Here 11 crystals that contain gold are checked one at a time for a density of 9.00 g/cm³, to within 0.40 g/cm³, using HISS in the unnamed code. Already known for all candidates is the mean atomic mass, listed below.

```
candidate             mean atomic mass (u)
InAuSe2 (R-3m)                       117.4
Co2Cu2AgAuSn2 (Pmmm)                  98.4
NbAu3 (P4/mmm)                       171.0
In2Au2SnSb (P-4m2)                   144.0
Zn2AlAuTe4 (I-42m)                   108.1
Au3N (ReO3 type)                     151.2
Y3Zn2Au (P4/mmm)                      99.1
AuPt2 (I4/mmm)                       195.7
AuPdSn4 (P4/mmm)                     129.7
AuSn (NiAs type)                     157.8
LiAu8 (I4/mmm)                       175.9
```

Among crystals that contain gold, a higher mean atomic mass has mostly gone with a higher density in earlier results. That guides the choice here. First up is Y3Zn2Au, with a density of 7.13 g/cm³. The result is too low. We move to InAuSe2, whose mean atomic mass is higher at 117.4 u, and get 8.86 g/cm³. This is the one. No further candidates are needed.